### Ge3N4 (Fd-3m): finding the share of Ge replaced by Si that gives the wanted maximum zone-centre vibration frequency

We want the maximum zone-centre vibration frequency of Ge3N4 (Fd-3m) to be 874.65 cm⁻¹, give or take 6.00 cm⁻¹. The setting we change is the share of Ge replaced by Si. Each run is a PBEsol calculation in VASP. Only a fixed set of settings can be run: 0, 33.3, 50, 83.3 and 100 %.

The first run, at 83.3 %, gives 927.38 cm⁻¹. Too high. We do not yet know which way the setting should move. A second run at 33.3 % gives 856.22 cm⁻¹. Using a straight line through the last two runs, we expect the target near 46 %. The closest setting is 50 %, and it gives 878.65 cm⁻¹. The search ends here, after three runs, since this result meets the target within the tolerance.